# Selecting from crystals of space group P4mm that contain chlorine a crystal with a chosen formation energy

The task is to find which of 11 crystals of space group P4mm that contain chlorine has a formation energy of -1.123 eV/atom, within 0.070 eV/atom. The formation energy is calculated with PBEsol in VASP, one candidate at a time.

The following table gives, for each candidate, the mean nearest-neighbour distance obtained in earlier calculations.

| candidate | mean nearest-neighbour distance (Å) |
|---|---|
| Sr2H2BrCl | 2.68 |
| Cs2LiInCl4 | 2.86 |
| Cs2Pb2Br3Cl3 | 3.04 |
| Ba2BrClF2 | 2.85 |
| CsInBrCl | 3.39 |
| Cs2Sn2Br3Cl3 | 3.00 |
| EuZrCl2O2 | 2.43 |
| EuHfCl2O2 | 2.41 |
| BaHfCl2O2 | 2.48 |
| CsKHCl | 2.88 |
| NaInBrCl | 3.07 |

Earlier results for crystals of space group P4mm that contain chlorine show that those with a larger mean nearest-neighbour distance mostly have a higher formation energy. This guides the choice of the next candidate.

For Cs2LiInCl4, the first candidate, the calculation gives a formation energy of -1.644 eV/atom. The value falls short, so we pick NaInBrCl, whose mean nearest-neighbour distance is larger at 3.07 Å. It yields -1.165 eV/atom. This crystal satisfies the search, which ends here after two runs.